This entry searches 13 magnesium vacancies for a defect formation energy of 1.903 eV, allowing a deviation of 0.300 eV. Each candidate is calculated separately with PET-OMat-S in UPET.

The table below gives, for each candidate, the outward shift of the neighbours obtained in earlier calculations.

```
candidate,crystal structure,defect,mean outward shift of neighbours (Å)
MgSe,rock salt,"Mg vacancy, cell of 53 atoms",0.06
Mg6ZnO7,C2/m,"Mg vacancy (site 2 of 3), cell of 41 atoms",0.13
MgNi3C,Pm-3m,"Mg vacancy, cell of 34 atoms",-0.03
Mg3Zn5S8,Pm,"Mg vacancy (site 3 of 3), cell of 31 atoms",0.01
La4Mg3Zn,Im-3m,"Mg vacancy, cell of 31 atoms",-0.08
MgCdTe2,P3m1,"Mg vacancy, cell of 35 atoms",-0.17
MgZnCdO3,Cm,"Mg vacancy, +1% biaxial strain in the (11-20) plane, cell of 23 atoms",0.16
Mg5Ge,R32,"Mg vacancy (next to 3 Ge and 9 Mg), cell of 23 atoms",-0.05
Mg3Sb2,C2/m,"Mg vacancy (6-fold site), −2% biaxial strain in the (10-10) plane, cell of 29 atoms",0.03
Mg2GeSnO6,R3,"Mg vacancy (site 1 of 2), cell of 39 atoms",0.11
Sr3Mg3N4,P2/m,"Mg vacancy (10-fold site), cell of 29 atoms",0.30
BaMg2,P6_3/mmc,"Mg vacancy (12-fold site), cell of 35 atoms",0.01
Mg4Si2GeSnN8,P1,"Mg vacancy (site 2 of 4), cell of 31 atoms",0.09
```

The selection is guided by a trend found earlier for magnesium vacancies: those with a larger outward shift of the neighbours tend to have a higher defect formation energy.

The first calculation concerns the Mg vacancy in Mg6ZnO7, and the result is 7.818 eV.

Being too high, this result points to a crystal with a smaller outward shift of the neighbours. The choice falls on the Mg vacancy in La4Mg3Zn (−0.08 Å), which yields 0.979 eV.

According to a linear estimate, an outward shift of the neighbours of approximately −0.05 Å should meet the target. The nearest of the remaining crystals is the Mg vacancy in Mg5Ge, whose outward shift of the neighbours is −0.05 Å, and the calculation gives 0.406 eV.

This runs counter to the guiding tendency: the Mg vacancy in Mg5Ge is further from the target than before. The outward shift of the neighbours accounts for the result only in part, and the search continues. Since the value is too low, the Mg vacancy in Mg3Zn5S8 is calculated next, its outward shift of the neighbours (0.01 Å) being larger. The result is 5.282 eV.

The last two results, joined by a straight line, suggest an outward shift of the neighbours of about −0.03 Å. Among the candidates not yet calculated, the Mg vacancy in MgNi3C (−0.03 Å) is closest. It gives 2.096 eV.

This crystal is the one sought, and the search concludes after five runs.